I had 10 crystals of space group R3m that contain lead and wanted one with a density of states near the Fermi level of 0.15 states/eV per atom, give or take 0.01 states/eV per atom. Using PBE in Quantum ESPRESSO 7.5, I calculated the density of states near the Fermi level for one candidate after another.

For each candidate, the volume per atom is known from earlier calculations. Here are the values.

| candidate | volume per atom (Å³) |
|---|---|
| GePb2C | 26.085 |
| ZnPbAsP | 26.206 |
| HgPbBiAs | 36.819 |
| Ge3Pb3C2 | 22.203 |
| SiGe2Pb | 27.326 |
| GePbBiP | 32.005 |
| Si3Ge5Pb2 | 26.181 |
| SiPb3 | 37.293 |
| Si3Ge3PbC | 20.632 |
| SnPbBiP | 34.967 |

Among crystals of space group R3m that contain lead, earlier results suggest that a larger volume per atom mostly goes with a higher density of states near the Fermi level. That gave me a way to choose.

The search opens with SiPb3, whose density of states near the Fermi level turns out to be 0.30 states/eV per atom.

The result is above the target, so I picked SiGe2Pb, whose volume per atom is smaller at 27.326 Å³. It gives 0.15 states/eV per atom.

That value is what I was looking for, so the search ends with this crystal.